Using LDA in SIESTA, we search 11 crystals that contain antimony for one with a minimum direct gap of 2.67 eV, allowing a deviation of 0.08 eV. Candidates are calculated one at a time. Note the two steps: the structures were relaxed with r2SCAN, and the properties were calculated afterwards with a different method. The following table shows the known mean atomic mass of each candidate.

| candidate | structure | mean atomic mass (u) |
|---|---|---|
| NaSbO3 | Pnma | 39 |
| K3SbO4 | P-43n | 38 |
| Al2SbAs | Pmm2 | 63 |
| K3SbS4 | I-43m | 46 |
| Al4SbAs2P | R3m | 51 |
| Al4Ga2Sb5As | Cm | 78 |
| Al7Sb4As3 | Cm | 64 |
| Al2Ga3Sb4As | Imm2 | 83 |
| AlGa2Sb3 | Pm | 89 |
| AlGaSbP | P3m1 | 62 |
| Al4SbP3 | Amm2 | 40 |

For crystals that contain antimony, a higher mean atomic mass has mostly gone together with a smaller minimum direct gap in earlier results, and this helps us decide which candidate to try.

We begin with K3SbS4. Its minimum direct gap comes out as 2.17 eV. The value lies below the target. We therefore choose a crystal with a lower mean atomic mass, namely NaSbO3 (39 u), which gives 1.40 eV. For NaSbO3, the value moved away from the target, contrary to the rule of thumb. This shows that the mean atomic mass does not decide everything, and we continue. Since the result is below the target, we look for a lower mean atomic mass. K3SbO4, at 38 u, gives 2.69 eV. With a result this close to 2.67 eV, this crystal is the answer, found after three runs.